We require a crystal, from 13 crystals of four elements, whose density is 8.2 g/cm³ (tolerance 0.2 g/cm³). Each candidate is calculated in turn with UPET at the PET-OMat-S level. Each candidate's mean atomic mass is known in advance, as shown here.

| candidate | structure | mean atomic mass (u) |
|---|---|---|
| TiWCS | P-6m2 | 68.9 |
| AlFeAs2O6 | R3m | 32.9 |
| Ti4Co3IrSb4 | P-43m | 87.3 |
| VCu3Se2S2 | Cmm2 | 58.0 |
| CoPt6IrSi8 | Cm | 102.9 |
| VCrCl2F6 | Fm-3m | 28.8 |
| Sr2TaBiO6 | Pmm2 | 66.1 |
| Ti2NbAl3Co2 | Pmm2 | 48.4 |
| Co2NiRuSi8 | C2/m | 41.9 |
| Li2TaSbO6 | R-3 | 41.3 |
| ZrMn2WO8 | Amm2 | 42.7 |
| TaCuBr2F | Pmmm | 84.7 |
| AlInBAs3 | Cm | 62.9 |

Past results for crystals of four elements suggest that a higher mean atomic mass mostly means a higher density, and this is used to guide the search.

1. CoPt6IrSi8 was calculated first and gives 11.6 g/cm³.
2. Since the value is too high, the search moves to a lower mean atomic mass and takes Sr2TaBiO6 (66.1 u), which yields 6.3 g/cm³.
3. From the last two results, a linear estimate puts the target at a mean atomic mass of roughly 79.3 u. Among those left, TaCuBr2F is nearest with 84.7 u. It yielded 6.1 g/cm³.
4. TaCuBr2F went the wrong way, against the expected trend. Evidently the mean atomic mass does not decide the matter alone. Next comes Ti4Co3IrSb4, chosen for its higher mean atomic mass of 87.3 u because the last result was too low, and it yields 8.2 g/cm³.

This crystal meets the requirement, and no further candidates need checking.